Using MACE-MPA-0 in MACE, we look for the biaxial strain in the (001) plane at which the maximum zone-centre phonon frequency without LO shift of Si3Ge (Pmn2_1) equals 421.80 cm⁻¹ to within 1.00 cm⁻¹. Keep in mind that calculations are available only at -1.5, -0.75, 0, +0.75 and +1.5 %, so the answer has to be one of these settings.

We start at +0.75 % and obtain 396.75 cm⁻¹.

Since the result lies below the target and a single run shows no trend, we add a run at -0.75 %. It gives 412.80 cm⁻¹.

Drawing a straight line through the last two results, we expect the target at about -1.59 %. The nearest setting we can use is -1.5 %, and it gives 421.62 cm⁻¹.

That is within the tolerance, which ends the search after three runs.